To find the strain along [001] under uniaxial stress at which the band gap of Ga3P2N (Cmc2_1) comes to 1.42 eV (within 0.01 eV), I ran PBEsol calculations in VASP. As for the grid, it covers 0, +0.8, +1.6 and +2.4 % and nothing in between, since no other settings could be run.

The first run, at +0.8 %, gives 1.49 eV. Since the value is too high and a single point gives no direction, I tried +1.6 % next, which gives 1.46 eV. Drawing a straight line through the last two points puts the target near +2.67 %. At +2.4 %, the closest setting available, the result is 1.42 eV. That is within tolerance of the target, so the search stops here.